The aim is to find, among 12 crystals of three elements, a crystal whose minimum direct gap is 3.64 eV to within 0.20 eV. Each candidate is calculated in turn with HSE06 using VASP 6.6.1. Before these calculations, all structures had been relaxed with PBE.

For all candidates the mean atomic mass is known in advance, as shown in the following table.

| candidate | structure | mean atomic mass (u) |
|---|---|---|
| SrZrO3 | I4/mcm | 45.37 |
| Cs2TeI6 | Fm-3m | 128.31 |
| Rb3ScI6 | Fm-3m | 106.28 |
| MgSiN2 | Pna2_1 | 20.10 |
| HfSiTe4 | Cmc2_1 | 119.50 |
| Zn2As2O7 | C2/m | 35.69 |
| LaSc3O6 | R3 | 36.98 |
| Si2CO6 | C222 | 18.24 |
| AlSbO4 | P3_221 | 35.46 |
| Zn2P2O7 | C2/m | 27.70 |
| In3SbP2 | Imm2 | 88.03 |
| SrIF | P4/nmm | 77.84 |

Earlier results for crystals of three elements show that those with a higher mean atomic mass mostly have a smaller minimum direct gap, which helps guide the choice of the next candidate. The search begins with Zn2As2O7, for which the minimum direct gap is 3.98 eV. That is too high, so the next candidate should have a mean atomic mass that is higher: SrZrO3, with 45.37 u. It gives 5.24 eV. The result for SrZrO3 moved away from the target, against the rule of thumb, so the mean atomic mass is evidently not all that matters. The search continues regardless. As the result lies above the target, the search continues with SrIF, where the mean atomic mass is higher at 77.84 u, and obtains 5.41 eV. This is a step away from the target for SrIF, which the rule of thumb did not predict, so the mean atomic mass is not the whole story. The search continues with the remaining candidates. Being too high, this calls for a candidate with a mean atomic mass that is higher. Rb3ScI6, at 106.28 u, gives 3.64 eV. That matches the target of 3.64 eV, and the search ends after four runs.